**Volume per atom of TaNb4N5 (Amm2) as a function of biaxial strain in the (001) plane**

Goal of this search: a volume per atom of 11.129 Å³ for TaNb4N5 (Amm2), with a tolerance of 0.020 Å³. The setting varied is biaxial strain in the (001) plane. Calculations use PET-OMat-S in UPET. For this search, the available settings are 0, +0.75, +1.5 and +2.25 %. Values in between cannot be calculated.

The search begins at 0 %, with a result of 11.081 Å³.
Our value is too low. Because stretching a crystal usually gives it more volume, the search moves toward +1.5 %. That run gives 11.322 Å³.
Results at 0 % and +1.5 % bracket the target. We try +0.75 %, which lies between them, and get 11.202 Å³.
At this point the search stops. Neither 0 % nor +0.75 % is within the tolerance, although 11.129 Å³ lies between their results. The two are neighbours. Closest is 0 %, with 11.081 Å³. Interpolating linearly gives about +0.30 % for the target.